Dependence of the lattice parameter a of NiPd2PtSi4 (Pm) on pressure

At what pressure does the lattice parameter a of NiPd2PtSi4 (Pm) equal 5.5169 Å to within 0.0030 Å? This is determined by PBE calculations in SIESTA. The set of permitted settings is restricted to 0, 1.5, 3, 4.5 and 6 GPa.

Run 1: at 0 GPa, result 5.5496 Å. Present result: too high. Relevant relation: pressure usually shortens the lattice parameters. Next setting: 1.5 GPa. Result at 1.5 GPa: 5.5336 Å. A straight line through the last two runs reaches the target at about 3.1 GPa. The nearest available setting is 3 GPa, which gives 5.5183 Å. The tolerance is met, and no further runs are needed. The search took three runs.